Using PBEsol in VASP, I searched for the pressure at which TiNb4N5 (C2/m) has a mean nearest-neighbour distance of 2.128 Å, with a tolerance of 0.001 Å. Because the available runs cover just 0, 3, 6 and 12 GPa, the question can only be answered to the resolution of these settings.

Starting at 0 GPa gives a value of 2.141 Å. It is known that pressure usually brings the atoms closer together. As the result up to this point was too high, this pointed towards 3 GPa, which gave 2.134 Å.

A linear estimate from the last two runs puts the target at roughly 5.6 GPa, so the next run was at 6 GPa, the closest setting available. It gives 2.128 Å. This is close enough to 2.128 Å to meet the tolerance, and so the search ended.